The aim of this search is the thickness of a film with (100) faces that brings the work function of HfTiSi2 (Pmn2_1) to 3.753 eV within 0.020 eV. All runs use PW91 in VASP. The crystal structures used here had already been relaxed with PBEsol before I ran these calculations. I have set up calculations at 3.7, 5.5, 7.4 and 9.2 Å only. Settings between these values are not possible.

I started at 3.7 Å, which gives 4.173 eV. Since the first value, taken at one end of the available settings, was too high, the remaining candidates all lie on a single side. Next comes 5.5 Å, and it gives 3.975 eV. The change was in the right direction but too small. At 7.4 Å, further along, the result is 3.800 eV. The last step went the right way but not far enough, so I moved on to 9.2 Å, which gives 3.750 eV. This result lies within the tolerance, and I ended the search at this point.